## Search over biaxial strain in the (001) plane for a specified minimum direct gap of SnPbO3 (I4/mcm)

At what biaxial strain in the (001) plane does SnPbO3 (I4/mcm) have a minimum direct gap of 3.37 eV, within 0.03 eV? This is determined by calculation, using LAK in VASP. Before these calculations, all structures had been relaxed using HSE06. For this study, calculations are possible at -1.5, -0.75, 0, +0.75 and +1.5 % and at no other setting.

The initial run was made at 0 % and gave 3.08 eV. Too low, and the direction is not yet known, so a second point was taken at +1.5 %, giving 2.80 eV. The last two runs, joined by a straight line, point to about -1.55 %. The run at -1.5 %, the nearest available, gives 3.38 eV. That is close enough to the target, and the search stops at this point.

For reference, all runs are tabulated below in chronological order.

```json
[
  {"strain (%)": 0, "minimum direct gap (eV)": 3.08},
  {"strain (%)": 1.5, "minimum direct gap (eV)": 2.80},
  {"strain (%)": -1.5, "minimum direct gap (eV)": 3.38}
]
```